Which of 10 crystals of space group P2/m that contain iron has a Fermi velocity of 3.5 ×10⁵ m/s, within 0.1 ×10⁵ m/s? Candidates are calculated one after another with r2SCAN, run in VASP. Structures were relaxed beforehand with PBEsol, not with the method used here.

Listed below is the mean atomic mass of each candidate, known beforehand.

```
candidate	mean atomic mass (u)
FeCoNiPt	92.1
FeCo2Ni	58.1
FeNiPd2	81.8
FeCoPd2	81.9
MnFe3	55.6
FeNiPt2	126.2
FeNiPtIr	125.5
MnFeCoNi	57.1
FeCoNiPd	70.0
Mn2FeNi	56.1
```

Earlier results for crystals of space group P2/m that contain iron show that those with a higher mean atomic mass mostly have a higher Fermi velocity. This was used to guide the choice. The first candidate is FeCoNiPt, with a Fermi velocity of 4.3 ×10⁵ m/s. To bring the result down, FeCo2Ni is calculated next, with a lower mean atomic mass of 58.1 u. It gives 3.5 ×10⁵ m/s. With this, a crystal matching the target of 3.5 ×10⁵ m/s is identified. The search ends here.